### Finding a crystal with a chosen electron affinity among films that contain indium

Which of 12 films that contain indium has an electron affinity of 3.811 eV, within 0.050 eV? The electron affinity is calculated with PBE in CP2K 2026.2, one candidate at a time. Before these calculations, the structures were relaxed with LDA, which is not the method used here. Values of band gap from prior calculations are available for all candidates:

```
candidate          crystal structure                    film  band gap (eV)
Al2InBSb4(11-20)                 R3m                  10.5 Å           0.33
Ga2In2As3P(11-20)                R3m                  10.2 Å           0.81
ScIn3Te4(100)                  I-42m                   8.3 Å           0.60
InAgAsI(11-20)                   R3m                   4.3 Å           1.86
In2SbAs(110)                       –  9 Å, As at the surface           0.71
Ga2InAs3(100)                   Imm2                   6.1 Å           0.24
InSb(110)                zinc blende                   9.1 Å           0.75
InN(11-20)                  wurtzite                   7.0 Å           0.55
GaInSbAs(11-20)                  R3m                   8.5 Å           0.83
In2SbP(110)                        –   9 Å, P at the surface           0.58
ScInN2(100)                     C2/m                  20.4 Å           1.67
AlGaInN3(001)                   P2_1                   9.8 Å           1.73
```

Earlier results for films that contain indium show that those with a larger band gap mostly have a smaller electron affinity. This guides the choice of candidates.

The search begins with In2SbAs(110). Its electron affinity is calculated as 3.984 eV. This is too high, so a crystal with a larger band gap is taken next: GaInSbAs(11-20), whose band gap is 0.83 eV. It gives 3.879 eV. As the value is above the target, ScInN2(100) is tried next, having a larger band gap (1.67 eV). It yields 2.435 eV. The search ends here without a match. On the results so far and the rule guiding the search, the sought crystal should have a band gap between 0.83 eV and 1.67 eV, but none of the untried candidates falls in that range. The nearest result was that of GaInSbAs(11-20), at 3.879 eV.